**Matching a target formation energy within crystals that contain aluminium**

I look for a formation energy of −0.4679 eV/atom, within 0.0700 eV/atom, among 12 crystals that contain aluminium. Each candidate is calculated separately with PBE in VASP 6.6.1.

Each candidate's volume per atom, taken from earlier calculations, is shown below.

<table>
<tr><th>candidate</th><th>volume per atom (Å³)</th></tr>
<tr><td>Ti2AlCuO6 (P4/mmm)</td><td>11.11</td></tr>
<tr><td>Al5Ni2 (P6_3/mmc)</td><td>14.25</td></tr>
<tr><td>Ti2Al2RhRu3 (P4/mmm)</td><td>14.18</td></tr>
<tr><td>Al2CuAg (P2/m)</td><td>15.40</td></tr>
<tr><td>Sc2AlN3 (Immm)</td><td>10.60</td></tr>
<tr><td>Al4SbAs3 (Amm2)</td><td>25.16</td></tr>
<tr><td>AlGa3Sb2As2 (Pmm2)</td><td>26.87</td></tr>
<tr><td>Al2Ga2GeO8 (Cm)</td><td>10.79</td></tr>
<tr><td>Zr10Al3Sn3 (P-62m)</td><td>21.98</td></tr>
<tr><td>ScAlN2 (P-4m2)</td><td>12.59</td></tr>
<tr><td>YAlGaN3 (Imm2)</td><td>11.19</td></tr>
<tr><td>TiAl2Ni (I4/mmm)</td><td>14.18</td></tr>
</table>

For crystals that contain aluminium, I know from earlier results that the formation energy is mostly higher when the volume per atom is larger. I pick candidates accordingly.

ScAlN2 comes first. It gives −1.3990 eV/atom. That is below the target. Next is Zr10Al3Sn3, with a larger volume per atom of 21.98 Å³. Result: −0.4760 eV/atom. This crystal meets the target. Done after two runs.